Candidates from a set of 12 crystals that contain magnesium are calculated one at a time with HSE06 in VASP, until one shows a minimum direct gap of 3.161 eV within 0.100 eV. Before these calculations, the crystal structures are relaxed with r2SCAN. For every candidate, the mean atomic mass is already known and appears in the following table.

| candidate | mean atomic mass (u) |
|---|---|
| MgCdO2 (I-42d) | 42 |
| Mg2TeSe (P-4m2) | 64 |
| Mg2CdN2 (P-3m1) | 38 |
| Mg2AlAgTe4 (I-42m) | 87 |
| MgAg2GeSe4 (I-42m) | 79 |
| Mg3ZnO4 (Cmmm) | 25 |
| LaMgScO4 (Aem2) | 39 |
| MgS (P4_2/mnm) | 28 |
| Mg2Zn3O5 (Imm2) | 32 |
| Mg4Te3Se (P-4m2) | 70 |
| Mg3Cd2O5 (Immm) | 38 |
| MgZn2O3 (Cmc2_1) | 34 |

We rely on earlier results for crystals that contain magnesium, in which a higher mean atomic mass mostly accompanies a smaller minimum direct gap, to select among the candidates.

The first candidate, Mg3ZnO4, gives 5.336 eV. Since the result is too high, the next candidate has a higher mean atomic mass. For Mg2TeSe (64 u), we obtain 2.814 eV. To bring the value up, we select MgCdO2, whose mean atomic mass of 42 u is lower, and obtain 2.670 eV. The result for MgCdO2 moves away from the target, against the rule of thumb, so mean atomic mass alone does not determine the outcome. We continue the search. Since the result is too low, the next candidate has a lower mean atomic mass. For MgZn2O3 (34 u), we obtain 3.145 eV. With 3.145 eV, MgZn2O3 satisfies the target of 3.161 eV, and the search ends after four runs.